Which of 10 crystals that contain indium has an elastic constant C11 of 275.8 GPa, within 9.0 GPa? I calculate the elastic constant C11 with MACE-MPA-0+D3(BJ) in MACE, one candidate at a time. Earlier calculations provide the formation energy for all candidates, as follows.

\begin{tabular}{lrr}
\hline
candidate & structure & formation energy (eV/atom) \\
\hline
CuInS2 & R-3m & -0.4226 \\
Y2ScInN4 & R3m & -1.3966 \\
In4As3P & P-43m & -0.1826 \\
GaInCdSe4 & I-4 & -0.6059 \\
AlInCu2O4 & P-3m1 & -1.6534 \\
Sc2GaInO6 & R-3 & -2.7304 \\
GaInSb2 & P3m1 & -0.0660 \\
LaGaIn2O6 & R3 & -2.3056 \\
GaIn3Te2SeS & P3m1 & -0.3868 \\
BaNaIn3P4 & P-43m & -0.2000 \\
\hline
\end{tabular}

Earlier results for crystals that contain indium show that those with a higher formation energy mostly have a smaller value of elastic constant C11. I use this to choose the next candidate.

The first candidate is BaNaIn3P4, with an elastic constant C11 of 54.5 GPa. Too low, so I move to a lower formation energy and pick LaGaIn2O6 (-2.3056 eV/atom). The result is 250.5 GPa. A linear estimate from the last two results gives a formation energy of roughly -2.5774 eV/atom. The closest remaining candidate is Sc2GaInO6 (-2.7304 eV/atom), which yields 277.6 GPa. This is the crystal I was looking for, so the search ends here.